Using MACE with MACE-MPA-0, we change the share of Ti replaced by In for Ti2O3 (R-3c) until its volume per atom lies within 0.10 Å³ of 10.95 Å³. Runs can be done only at 0, 25, 50, 75 and 100 %.

We start at 100 % and obtain 13.24 Å³. The first run used an end setting of the range and its result was too high, so only settings on one side remain. The next is 75 %, which gives 12.64 Å³. A straight line through the last two runs reaches the target near 5 %. The nearest available setting is 0 %, which gives 10.56 Å³. A linear estimate based on the last two runs gives about 14 %. The closest setting available is 25 %, with 11.28 Å³. Result: no suitable setting. The target 10.95 Å³ falls between the results of the adjacent settings 0 % and 25 %, both outside the tolerance. Best is 25 %, with 11.28 Å³, and a linear estimate gives about 14 %.